Which of 16 crystals that contain gallium had a band gap of 5.58 eV, to within 0.20 eV, was determined by calculating one candidate at a time with mBJ in VASP. The crystal structures had been relaxed beforehand with r2SCAN.

The mean atomic mass was already known for every candidate, as listed below.

```
candidate    structure  mean atomic mass (u)
AlGa4BN6          P3m1                    33
Ga2AsP          Pmn2_1                    61
Ga2InSbAs2        P3m1                    88
Ga2InAs3          P3m1                    80
Sc4GaIn3N8          Pm                    44
GaInS2            I222                    62
AlGa2InO6           Cm                    38
Al2Ga2SiO8          Cm                    27
Ga2TeSeS            Cc                    76
Al2Ga3InN6          Cm                    38
GaInP2            P3m1                    62
AlGa3Sb3As        Amm2                    85
Zn4AlGaO7     P6_3/mmc                    36
Ga5InSb4As2         Cm                    92
Ga2O3             Cmcm                    37
SrCaTaGaO6         I-4                    47
```

Earlier results for crystals that contain gallium had shown that those with a higher mean atomic mass mostly had a smaller band gap. This guided the choice of candidates.

GaInS2 was calculated first and gave 0.60 eV. The value lay below the target. Al2Ga2SiO8, with a lower mean atomic mass of 27 u, was calculated next and gave 5.50 eV. The result matched the target of 5.58 eV within the tolerance, so this crystal was the one sought.